The task is to find, among 8 crystals of space group Cm, a crystal with a volume per atom of 27.006 Å³, give or take 0.700 Å³. Calculations with HISS, carried out in the unnamed code, are made for one candidate after another. Below, the candidates are listed together with their mean atomic mass, which is already known.

```json
[
  {"candidate": "CdAu2PbTeS3", "mean atomic mass (u)": 117.17},
  {"candidate": "Al2GaCd3Bi3Te3", "mean atomic mass (u)": 122.55},
  {"candidate": "La3YO6", "mean atomic mass (u)": 60.16},
  {"candidate": "AlGa2Cd3Bi3Te3", "mean atomic mass (u)": 126.12},
  {"candidate": "HgCdSe2", "mean atomic mass (u)": 117.74},
  {"candidate": "ZnAlCuSe3", "mean atomic mass (u)": 65.47},
  {"candidate": "ScZnCuSe3", "mean atomic mass (u)": 68.47},
  {"candidate": "B2AsP", "mean atomic mass (u)": 31.88}
]
```

For crystals of space group Cm, earlier results suggest that the mean atomic mass and the volume per atom tend to rise together: a higher mean atomic mass mostly comes with a larger volume per atom. This guides the choice of candidates. The first candidate is La3YO6, and its volume per atom comes out as 15.575 Å³. The result falls short of the target. We therefore choose CdAu2PbTeS3, with its higher mean atomic mass of 117.17 u, and the calculation gives 26.526 Å³. This crystal is therefore the one the search was looking for.